## How the biaxial strain in the (0001) plane controls the electronic permittivity of PtSnS4 (P3m1)

The task is to find the biaxial strain in the (0001) plane at which PtSnS4 (P3m1) has an electronic permittivity of 10.659, to within 0.040, using calculations with PBE+D3(BJ) in the unnamed plane-wave code. For this task, the runs have been set up at -0.8, 0, +0.8 and +1.6 % and at no other settings.

As a starting point we take +0.8 %, and the result is 11.140. This is too high, and from a single run we cannot tell which way to go, so we make a second run at -0.8 %. It gives 10.662. This lies within the tolerance of the target, so the search ends here.